We have 11 crystals that contain gallium and want the one whose band gap is 1.34 eV, give or take 0.10 eV. Using r2SCAN in the unnamed code, we compute the band gap candidate by candidate. Before these calculations, the crystal structures were relaxed with a different method, PBE.

We start from the known mean atomic mass of each candidate:

| candidate | structure | mean atomic mass (u) |
|---|---|---|
| Ga4InAs5 | R3m | 77 |
| Ga4InSb5 | R3m | 100 |
| Sc2GaInO6 | Cm | 37 |
| AlGa5N6 | Cm | 38 |
| Ga4InP5 | R3m | 55 |
| Ga4InBi5 | R3m | 144 |
| GaIn5As6 | Cm | 91 |
| AlGa3B2P6 | Cm | 37 |
| GaIn5Sb6 | Cm | 115 |
| SrZrGa2Ag2 | Imm2 | 89 |
| GaInO3 | R3c | 47 |

The choice is guided by earlier results for crystals that contain gallium, in which those with a higher mean atomic mass mostly have a smaller band gap.

Our first calculation, for AlGa5N6, gives 2.49 eV. Above the target, so we choose Ga4InAs5, whose mean atomic mass of 77 u is higher, and obtain 0.16 eV. A linear estimate from the last two results points to a mean atomic mass of roughly 57 u. The closest remaining candidate is Ga4InP5, at 55 u, which gives 1.40 eV. That matches 1.34 eV within the tolerance, so this crystal is our answer.